### Screening of crystals that contain zinc for a chosen band gap

One at a time, 12 crystals that contain zinc are calculated with WC in FLEUR until one gives a band gap of 2.9 eV within 0.1 eV. All structures had previously been relaxed at the r2SCAN level. Below, the candidates are listed with their known mean atomic mass.

| candidate | structure | mean atomic mass (u) |
|---|---|---|
| TiZnRh2 | Heusler | 79.8 |
| ZnBeTe2 | P-4m2 | 82.4 |
| Zn3CdO4 | Cm | 46.6 |
| ZnCd2S3 | I-4m2 | 64.4 |
| ZnGeP2 | I-42d | 50.0 |
| Zn3BeS4 | P-43m | 41.7 |
| MgTiZnSnO6 | R3 | 35.2 |
| Mg2ZnHgS4 | I-42m | 55.4 |
| MgZnCd2Te4 | Pm | 103.1 |
| ZnCu2PbS4 | I-42m | 66.0 |
| ZnAl2O4 | spinel | 26.2 |
| Zn5TeSe4 | I-4m2 | 77.0 |

The choice of candidates relies on a trend from earlier results for crystals that contain zinc: a higher mean atomic mass mostly goes with a smaller band gap. The calculation for ZnCd2S3 comes first and returns 1.1 eV. Since the value is too low, MgTiZnSnO6 is tried next, having a lower mean atomic mass of 35.2 u. It yields 2.8 eV. With this, the crystal sought is found after two runs.